We want to know at which biaxial strain in the (001) plane the band gap of HfTiPb2O6 (Fm-3m) comes to 2.363 eV, allowing a deviation of 0.006 eV. Calculations with PBEsol in GPAW give the answer. Calculations are available at -2.25, -1.5, -0.75 and 0 % and at no other settings.

At 0 %, the first run gives a value of 2.381 eV. The first run was made at an extreme setting, and the result was above the target. This leaves settings on one side only. We therefore try -0.75 % next and obtain 2.349 eV. Here the search stops without success. The results for the neighbouring settings -0.75 % and 0 % fall on opposite sides of 2.363 eV, and both miss the tolerance. The closer one is -0.75 %, at 2.349 eV. A straight-line estimate between them gives about -0.42 %.